# How the strain along [010] under uniaxial stress can be chosen to give WMoO6 (Pm) a required transverse strain

Here the aim is to adjust the strain along [010] under uniaxial stress until the transverse strain of WMoO6 (Pm) comes within 0.1 % of -1.1 %. Each run is a calculation with rVV10 in the unnamed plane-wave code. In the present case, a calculation can be run at -2.4, -1.2, +1.2 and +2.4 % only.

A first calculation is made at -1.2 %. The result is 0.6 %.

Our result is too high, and we use what is known to decide the next step. As a crystal that is stretched in one direction usually shrinks across it, the appropriate setting is +2.4 %. With it we obtain -1.1 %.

The result meets the target of -1.1 % within the tolerance, and no further runs are needed.